### Finding the biaxial strain in the (11-20) plane that gives GaN (wurtzite) a target effective hole mass

We want the effective hole mass of GaN (wurtzite) to come to 0.500 mₑ, give or take 0.002 mₑ, and we look for the biaxial strain in the (11-20) plane that does this. Each run is a GLLB-SC calculation in GPAW. Keep in mind that the structures were not relaxed with the same method: the relaxation was done with LDA. Only 0, +1.2, +2.4 and +3.6 % can be chosen as settings for a run.

Our first calculation is at +2.4 %. It gives 0.497 mₑ. The result falls short of the target. To see which way to go, we make a second run at 0 %, giving 0.405 mₑ. That moved us away from the target. The next run is at +3.6 %, on the other side, and gives 0.501 mₑ. Since this lies within the tolerance, we stop here. Interpolated between the runs, exactly 0.500 mₑ corresponds to about +3.30 %.